**Biaxial strain in the (010) plane as a route to a target band gap in LiMnO2 (Pmmn)**

Calculations with r2SCAN in VASP 6.6.1 are used to find the biaxial strain in the (010) plane at which LiMnO2 (Pmmn) has a band gap of 1.23 eV. A deviation of up to 0.01 eV is accepted. The search is limited to the settings 0, +0.5, +1 and +1.5 %, since runs are possible there and nowhere else.

At 0 %, the first value is 1.49 eV. The result of the first run, taken at an end of the available settings, is too high. This leaves the settings on one side only. With +0.5 %, the calculation gives 1.40 eV. Drawing a straight line through the last two results puts the target near +1.44 %. The next run is at +1.5 %, the nearest setting available, and gives 1.23 eV. This result is close enough to the target, so no further run is needed.